# Biaxial strain in the (001) plane required for a target mean nearest-neighbour distance in ZrTi2N3 (Immm)

The aim is the biaxial strain in the (001) plane at which ZrTi2N3 (Immm) has a mean nearest-neighbour distance of 2.1430 Å, within 0.0010 Å. Runs with r2SCAN in VASP 6.6.1 are used to find it. The available settings are limited to -0.5, 0, +0.5 and +1 %.

The search starts at +1 %, which gives 2.1498 Å. So far the value was too high. The next setting, +0.5 %, lies on the side indicated by the fact that stretching a crystal usually moves its atoms apart. Its result was 2.1432 Å. This is within the tolerance. The search ends after two runs.